Finding the share of Li replaced by Na that gives LiH (rock salt) the wanted density

The task here is to find the share of Li replaced by Na at which LiH (rock salt) has a density of 0.836 g/cm³, allowing 0.030 g/cm³ either way. The calculations use r2SCAN+D4 in the unnamed plane-wave code. For this question, I am limited to 0, 25, 50, 75 and 100 %.

At 75 % the calculation gives 1.335 g/cm³. The value is too high. With only one run I cannot tell in which direction to move, so I try 25 % next and obtain 1.031 g/cm³. The last step went the right way but not far enough, so I go further, to 0 %. It gives 0.833 g/cm³. With 0.833 g/cm³ at 0 %, the target of 0.836 g/cm³ is met after three runs. An interpolation between the runs suggests that exactly 0.836 g/cm³ corresponds to about 0.4 %.